Which of 10 crystals that contain cadmium has a Drude plasma energy of 11.013 eV, within 0.100 eV? Drude plasma energy is calculated one candidate at a time with PBEsol in VASP 6.6.1.

Fermi velocity for each candidate, from earlier calculations:

| candidate | structure | mean Fermi velocity (×10⁵ m/s) |
|---|---|---|
| ZnCd | Fd-3m | 15.3 |
| HfCd3 | I4/mmm | 4.5 |
| ZrAlCd2 | Heusler | 3.9 |
| LiCd | Fd-3m | 10.4 |
| Mg2Cd | antifluorite | 9.4 |
| LiCd2Pt | Heusler | 10.5 |
| ScCd | CsCl type | 3.4 |
| CdAu | NiAs type | 11.3 |
| Zr2Cd | I4/mmm | 3.6 |
| CdAg2Au | P-3m1 | 11.4 |

The choice is guided by earlier results for crystals that contain cadmium: where the Fermi velocity is higher, the Drude plasma energy is mostly higher.

Beginning with Zr2Cd, the result is 4.295 eV. The value lies below the target, and a candidate with a higher Fermi velocity is taken: ZnCd (15.3 ×10⁵ m/s), which gives 11.068 eV. This is the crystal sought, found after two runs.